Question: for which pressure is the volume per atom of AlGaO3 (R32) equal to 9.22 Å³, within 0.02 Å³? I settle it with calculations at the PBE level in VASP. The settings available to me are 0, 2.5, 5 and 7.5 GPa, and nothing in between.

I start at 7.5 GPa, which gives 9.12 Å³.

2.5 GPa is the next setting I try, because the value is too low and pressure lowers the volume per atom. It yields 9.31 Å³.

The straight line through the last two runs crosses the target at about 4.9 GPa. I therefore calculate at 5 GPa, the nearest setting, which yields 9.21 Å³.

I am now within the tolerance of the target and stop after three runs.